# The biaxial strain in the (001) plane at which Ag6AuPd (P4/mmm) has the wanted density

I looked for the biaxial strain in the (001) plane at which the density of Ag6AuPd (P4/mmm) hits 11.569 g/cm³ (tolerance 0.009 g/cm³), using r2SCAN in GPAW 26.7.0. Runs are only available at -2.4, -1.6, -0.8 and 0 %.

A first run at −1.6 % gives 11.681 g/cm³. The value is too high, and since stretching a crystal usually lowers its density, the next run uses −0.8 %. It gives 11.618 g/cm³.

The last two runs, joined by a straight line, put the target near −0.18 %. The closest available, 0 %, gives 11.572 g/cm³. That is within the tolerance, so the search stops here.